We want a crystal among 15 crystals that contain indium whose elastic constant C12 is 68.5 GPa to within 5.0 GPa. Each candidate is calculated separately with PBE in Quantum ESPRESSO.

The table lists the formation energy of each candidate, taken from earlier calculations.

| candidate | formation energy (eV/atom) |
|---|---|
| ScAlInN3 (P3m1) | -0.8341 |
| InBiN2 (R-3m) | 0.5969 |
| YAl2InN4 (P-42m) | -0.8931 |
| InBN2 (P-4m2) | 0.0711 |
| ScGaIn2O6 (P-6m2) | -2.0631 |
| GaIn2As3 (P3m1) | -0.2503 |
| Sc2InN3 (I4/mmm) | -1.1427 |
| La3InSi (Pm-3m) | -0.2534 |
| GaInCdSe4 (I-4) | -0.6006 |
| ScInN2 (R3m) | -0.7632 |
| YScInN3 (P3m1) | -1.0793 |
| AlInCdTe4 (I-4) | -0.4247 |
| YAlInN3 (P3m1) | -0.6966 |
| ScIn2N3 (P-3m1) | -0.4219 |
| InPb (CsCl type) | 0.0184 |

The choice follows a trend from earlier results for crystals that contain indium: where the formation energy is higher, the elastic constant C12 is mostly lower.

1. The first calculation, for YAlInN3, gives an elastic constant C12 of 135.7 GPa.
2. The result lies above the target. A crystal with a higher formation energy comes next, InBN2 (0.0711 eV/atom), and gives 70.1 GPa.

The result meets the target, so this crystal ends the search.